### Searching among indium-doped crystals that contain tellurium for a prescribed change in volume per atom

Which of 14 indium-doped crystals that contain tellurium has a change in volume per atom of 1.00 %, within 0.20 %? Calculations with PBE in GPAW answer this, one candidate at a time.

For each of the candidates, the distance to the site's neighbours has been determined in previous calculations. The values are as follows.

```
candidate,crystal structure,defect,mean distance to neighbours (Å)
ReTeS,F-43m,"In-doped, cell of 24 atoms",2.6505
Hg4Te3Se,P-43m,"In-doped, cell of 32 atoms",2.8252
GeSn2Te2Se,P3m1,"In-doped, cell of 24 atoms",3.2019
Ge2SnTe3,Cm,"In-doped, cell of 24 atoms",3.1839
ZnGa2Te4,I-4,"In-doped, cell of 35 atoms",2.8225
ZnCd3Te2Se2,P3m1,"In-doped, cell of 32 atoms",2.8522
CdTe,zinc blende,"In-doped, cell of 32 atoms",2.9411
PbTe,rock salt,"In-doped, cell of 32 atoms",3.2229
Zn5Te3Se2,R3m,"In-doped, cell of 30 atoms",2.8670
Ga2CdTe4,I-4,"In-doped, cell of 35 atoms",2.9037
Ge2SnTeSe2,P3m1,"In-doped, cell of 24 atoms",2.9327
ZnTe,zinc blende,"In-doped, cell of 32 atoms",2.9358
Zn2TeSe,R3m,"In-doped, cell of 28 atoms",2.7752
Ge2Sn4Te5Se,P3m1,"In-doped, cell of 36 atoms",3.2016
```

Earlier results for indium-doped crystals that contain tellurium show that those with a larger distance to the site's neighbours mostly have a smaller change in volume per atom. This guides the choice among the candidates.

The search starts with In-doped ZnGa2Te4, and the result is 1.21 %. As the last result is too high, we move to In-doped ZnCd3Te2Se2, whose distance to the site's neighbours is larger at 2.8522 Å, and obtain 0.89 %. With this value inside the tolerance, the crystal in question has been found.